Which of 13 crystals that contain tin has an effective electron mass of 0.632 mₑ, within 0.020 mₑ, is examined here with MS2 in VASP 6.6.1, the effective electron mass being calculated for one candidate at a time. Prior to these calculations, the structures were relaxed with PBEsol. The minimum direct gap of each candidate, known from earlier calculations, is listed in the following table.

| candidate | structure | minimum direct gap (eV) |
|---|---|---|
| HfSi2SnO8 | I-4m2 | 3.34 |
| Sn3N4 | P6_3/m | 0.31 |
| SnSiO4 | C2 | 3.38 |
| SnO2 | P3_121 | 1.98 |
| SrSnF4 | R-3m | 3.96 |
| BaSn2PbO6 | Pmm2 | 2.19 |
| GeSn3O8 | C2/m | 1.26 |
| SnSiO4 | P6_3mc | 3.38 |
| Si3SnO8 | C2 | 3.92 |
| ZrTiSn2O6 | I4mm | 2.32 |
| SnSiO4 | P2 | 3.11 |
| TiSiSn2O8 | P3m1 | 3.41 |
| Hf3SnO8 | P-43m | 4.36 |

Among crystals that contain tin, a larger minimum direct gap has been found in earlier results to go mostly with a larger effective electron mass, and the selection was guided accordingly. The search is begun with HfSi2SnO8, giving 0.412 mₑ. To raise the result, a crystal with a larger minimum direct gap is selected: SrSnF4 (3.96 eV). Its calculation yields 0.616 mₑ. The target of 0.632 mₑ is reached within the tolerance, and the search was completed after two runs with this crystal.